Calculations with r2SCAN, carried out in the unnamed plane-wave code, are used to find the strain along [0001] under uniaxial stress at which BaSi2 (CdI2 type) has a density of 4.13 g/cm³, to within 0.01 g/cm³. At settings other than -2.4, -1.2, 0, +1.2 and +2.4 %, no runs could be done.

A first run is made at 0 %. It gives 4.19 g/cm³. The current result is too high, and stretching a crystal usually lowers its density. This fixes the side on which the next setting is chosen. At +1.2 % the calculation gives 4.16 g/cm³.

A straight line through the last two runs reaches the target at about +2.4 %. The nearest available setting is +2.4 %, which gives 4.12 g/cm³. Since this value satisfies the tolerance, the search terminates after three runs.